Using SIESTA 5.4.2 with vdW-DF-C09, we search for the biaxial strain in the (0001) plane that gives InBSbP (R3m) a density of 5.09 g/cm³, accepting any result within 0.02 g/cm³ of this value. Only the settings -1.5, 0, +1.5 and +3 % are admissible in the runs, which means that the search proceeds over these values alone.

We begin at 0 %, where the calculation yields 5.22 g/cm³. As the current result is too high and stretching a crystal usually lowers its density, the search continues on the side this indicates, with +1.5 %. That run gives 5.10 g/cm³. Since this falls inside the tolerance, the search ends, after two runs in total.